# Screening of crystals that contain tellurium for a target effective hole mass

The question addressed is which of 8 crystals that contain tellurium has an effective hole mass of 0.253 mₑ, within 0.030 mₑ. The effective hole mass is calculated one candidate at a time with LDA in GPAW. All calculations were performed on structures previously relaxed with rev-vdW-DF2.

Below, the candidates are listed together with their band gap, known from earlier calculations.

```
candidate    structure  band gap (eV)
W2Te3Se          P-6m2          0.388
W2TeSe3         Pmn2_1          0.827
Pb4TeSe2S           Pm          0.321
Ge4TeSeS2           Pc          0.565
Sn8Te2Se3S3         Pm          0.344
W2Te3Se          P-3m1          0.563
AgBiTeCl2         Cmcm          1.498
GeSnTeSe        P2_1/m          0.379
```

Among crystals that contain tellurium, a larger band gap has mostly been found together with a larger effective hole mass in earlier results. The choice of the next candidate is guided by this.

1. A first calculation was made for GeSnTeSe, giving 0.357 mₑ.
2. That is too high, so the next candidate should have a smaller band gap: Pb4TeSe2S, with a band gap of 0.321 eV. It gives 0.229 mₑ.

This crystal is therefore taken to be the one sought, and the search is concluded after two runs.